Our aim is a crystal with a band gap of 2.13 eV, within 0.09 eV, among 9 crystals of space group Cm. We calculate candidates one after the other with PBEsol in CP2K.

Earlier calculations provide the formation energy of each candidate, listed below.

| candidate | formation energy (eV/atom) |
|---|---|
| Sb4Te3SeS2 | 0.046 |
| Ta2NbAsO10 | -2.332 |
| NiPt6IrSi8 | -0.728 |
| K3TaNb2O9 | -2.666 |
| Ti2Pt2SeS7 | -0.878 |
| ZrTi3O8 | -3.186 |
| Ta3SbN4O4 | -1.598 |
| ZnCd3Te4 | -0.345 |
| Sc3AlGaInN6 | -1.222 |

For crystals of space group Cm, earlier results show that the band gap mostly falls as the formation energy rises, with a higher formation energy giving a smaller band gap. This steers the search. The first candidate is ZrTi3O8, and its band gap comes out at 2.87 eV. Too high. We therefore turn to Ta2NbAsO10, whose formation energy is higher at -2.332 eV/atom, and obtain 2.11 eV. With this result the crystal matches 2.13 eV, and the search stops after two runs.